Goal: find the pressure at which MnAuC2O6 (R-3) has a mean nearest-neighbour distance of 1.4348 Å within 0.0020 Å, using LDA calculations in VASP. Sampling is restricted to 0, 5, 10 and 20 GPa, with nothing in between.

First run: 0 GPa, giving 1.4690 Å. It is known that pressure usually brings the atoms closer together. With the current value too high, that points to 5 GPa, and the run there gives 1.4599 Å.

Drawing a straight line through the last two points puts the target near 18.8 GPa, so 20 GPa comes next and gives 1.4357 Å. This falls within the tolerance, so the search for 1.4348 Å ends with three runs.